We search among 13 films with (100) faces for one with an ionisation energy of 7.106 eV. A difference of 0.100 eV is allowed. Each candidate is calculated in turn with PBE in VASP.

Below is the mean nearest-neighbour distance of each candidate, as found in earlier calculations.

| candidate | crystal structure | film | mean nearest-neighbour distance (Å) |
|---|---|---|---|
| AlGa2SbP2(100) | I-4m2 | 8.1 Å | 2.415 |
| LaNbSi2O8(100) | I-4m2 | 7.0 Å | 1.739 |
| SnO2(100) | – | 7 Å, O at the surface | 2.050 |
| Ga5Sb4As(100) | Imm2 | 6.5 Å | 2.608 |
| Al2GaAs2P(100) | Imm2 | 8.0 Å | 2.394 |
| In3SbAs2(100) | Imm2 | 6.7 Å | 2.706 |
| Sr2TiSnO6(100) | P4/mbm | 5.7 Å | 2.031 |
| In5AsP4(100) | I-4m2 | 4.2 Å | 2.526 |
| CsNa2BO3(100) | – | 9 Å, O at the surface | 1.906 |
| MgSiO3(100) | C2/m | 10.4 Å | 1.785 |
| In5Sb2As3(100) | Imm2 | 9.0 Å | 2.703 |
| SiO2(100) | I4_1/amd | 7.1 Å | 1.708 |
| TaNbO5(100) | Pmn2_1 | 5.8 Å | 1.876 |

The mean nearest-neighbour distance helps us here. In earlier results for films with (100) faces, crystals with a larger mean nearest-neighbour distance mostly had a lower ionisation energy.

1. The search begins with MgSiO3(100), which gives 6.521 eV.
2. This lies below the target. So we move to a smaller mean nearest-neighbour distance. SiO2(100) has 1.708 Å and gives 7.169 eV.

The result is close enough to 7.106 eV, and the search stops here.